Using VASP 6.6.1 with PBE, runs at several settings were made to find the biaxial strain in the (001) plane at which the volume per atom of SnSiO4 (Pmn2_1) is 10.287 Å³, within 0.010 Å³. Only the settings -1, -0.5, 0, +0.5 and +1 % were available for the runs.

The first run, at 0 %, gives 10.234 Å³.

Physics gives a clear hint here: stretching a crystal usually gives it more volume. With the value too low, the next setting to try was +1 %, and it produced 10.332 Å³.

According to a straight line through the last two points, the target lies at about +0.54 %. The nearest setting that can be used is +0.5 %, which gives 10.283 Å³.

This meets the target of 10.287 Å³ within the tolerance, which brought the search to an end.

To give a complete picture, the runs are set out below in the same order in which they were made.

\begin{tabular}{lr}
\hline
strain (\%) & volume per atom (Å³) \\
\hline
0 & 10.234 \\
1 & 10.332 \\
0.5 & 10.283 \\
\hline
\end{tabular}